Finding the biaxial strain in its plane that gives MoSe2 (single layer) a chosen band gap

Using PBE in Quantum ESPRESSO, we look for the biaxial strain in its plane at which MoSe2 (single layer) reaches a band gap of 1.552 eV, allowing a deviation of 0.010 eV. We cannot choose the setting freely, because runs are possible only at -1, -0.5, 0, +0.5 and +1 %.

Our first run is at 0 %. It gives 1.456 eV. That is too low, and a single run does not show which way to move, so a second run follows at +0.5 %. It gives 1.408 eV.

Drawing a straight line through the last two results, we expect the target near -1.00 %. We run the closest available setting, -1 %, and obtain 1.558 eV. With this value inside the tolerance, the search is complete after three runs.